The question was which of 8 tungsten-doped crystals would reach a substitution energy of 1.544 eV, to within 0.050 eV. To answer it, the substitution energy was calculated for one candidate after another with r2SCAN, using GPAW 26.7.0. Earlier calculations had given the change in volume per atom for each candidate, as shown in the following table.

```
candidate  crystal structure                     defect  change in volume (%)
HfTaNbC3                I4mm  W-doped, cell of 30 atoms                  -0.6
TaB2                  P6/mmm  W-doped, cell of 24 atoms                  -0.6
TaNbC                   P3m1  W-doped, cell of 27 atoms                  -0.8
Nb4As3P                   C2  W-doped, cell of 32 atoms                  -0.6
HfZn2            cubic Laves  W-doped, cell of 24 atoms                  -2.2
TiH2                fluorite  W-doped, cell of 48 atoms                  -0.2
TiB2                  P6/mmm  W-doped, cell of 24 atoms                  -0.1
ZrNbC2                  R-3m  W-doped, cell of 28 atoms                  -0.8
```

Earlier results for tungsten-doped crystals showed that those with a larger change in volume per atom mostly had a higher substitution energy, and this was used to guide the choice of candidates.

The first candidate was W-doped TaB2, with a calculated substitution energy of 1.851 eV. Since the result was above the target, I moved to a smaller change in volume per atom and took W-doped ZrNbC2 (-0.8 %). This gave 1.521 eV. The result was within the tolerance, so this crystal was the one looked for.